The target is a mean nearest-neighbour distance of 2.5971 Å for HfSeS (single layer). A deviation of up to 0.0020 Å is acceptable. We change the share of Hf replaced by Sn and calculate with PBEsol in GPAW. Keep in mind that only a few settings are available. They are 0, 25, 50, 75 and 100 %.

At 25 %, the first calculation yields 2.5838 Å. We are too low. A single run cannot show the right direction. The second run, at 75 %, gives 2.6092 Å. Let us use a straight line through the last two results. It suggests about 51 %. The closest setting we can run is 50 %. The result there is 2.5972 Å. We have hit the target within the tolerance. The search is over.